The question is at which biaxial strain in the (001) plane the density of BaTi2PbO6 (P4/mmm) comes to 7.13 g/cm³, within 0.01 g/cm³. It was answered by calculations with SevenNet-0 using SevenNet. The settings available for the runs are limited to -2.25, -1.5, -0.75 and 0 %.

At 0 %, the first calculation yielded 6.94 g/cm³. Because stretching a crystal usually lowers its density, a value that is too low indicates on which side the next setting should lie. Accordingly, -0.75 % was tried, with a result of 7.00 g/cm³. A straight line through the last two runs reaches the target at about -2.38 %. The nearest available setting, -2.25 %, gave 7.13 g/cm³. With this, the target was reached to within the tolerance after three runs in total.